## Search over biaxial strain in the (001) plane for a target density in Ca2ZnN2 (I4/mmm)

Sought here is the biaxial strain in the (001) plane at which Ca2ZnN2 (I4/mmm) attains a density of 3.58 g/cm³, within 0.01 g/cm³, as calculated with PBEsol in VASP 6.6.1. Only the following settings are available for the runs: -0.8, 0, +0.8 and +1.6 %.

With the first setting, +0.8 %, the value is 3.62 g/cm³. So far the value is too high. Since stretching a crystal usually lowers its density, the next setting lies on the side that corrects this, and +1.6 % gives 3.58 g/cm³. The target of 3.58 g/cm³ is met within the tolerance, and no further runs are needed.